Matching a target transverse speed of sound within crystals of space group P4/mmm

Among 12 crystals of space group P4/mmm, we look for one with a transverse speed of sound of 0.853 km/s within 0.080 km/s, calculating candidates one at a time with PBEsol in VASP 6.6.1. For all candidates, the mean atomic mass is known beforehand and listed below.

| candidate | mean atomic mass (u) |
|---|---|
| Al3RhIr2 | 94.72 |
| NiPt | 126.89 |
| NbAl3Ni2 | 48.54 |
| Na2HF | 16.50 |
| Ta2Cu | 141.82 |
| CdFeO2 | 50.06 |
| CaMg2BiN | 62.34 |
| SnPbF4 | 66.98 |
| NbCu2Pt | 103.77 |
| CaSn2Pb | 121.17 |
| AgPb | 157.53 |
| TaRhRu2 | 121.50 |

Previous results for crystals of space group P4/mmm link a higher mean atomic mass mostly to a lower transverse speed of sound, and the choice is based on this.

We start with SnPbF4, whose transverse speed of sound comes out as 1.854 km/s. A higher mean atomic mass should lower the result, so CaSn2Pb (121.17 u) is calculated next, giving 1.707 km/s. Since the result is too high, we turn to a higher mean atomic mass and take AgPb (157.53 u). It gives 0.810 km/s. The search therefore ends here, with this crystal as the one sought.